**Choosing the biaxial strain in the (001) plane for a set density in GaInSe2 (I222)**

This search looks for the biaxial strain in the (001) plane that gives GaInSe2 (I222) a density of 5.256 g/cm³ ± 0.010 g/cm³. The runs are made with PBE in VASP. Runs are possible only at -2, -1, 0, +1 and +2 %.

The first run, at 0 %, gives 5.320 g/cm³. So far the value is too high. It is known that stretching a crystal usually lowers its density. This points to +1 % as the next setting. The result is 5.255 g/cm³. This matches the target of 5.256 g/cm³ within the tolerance. The search stops here. An exact value of 5.256 g/cm³ would lie at about +0.98 %, by interpolation between the runs.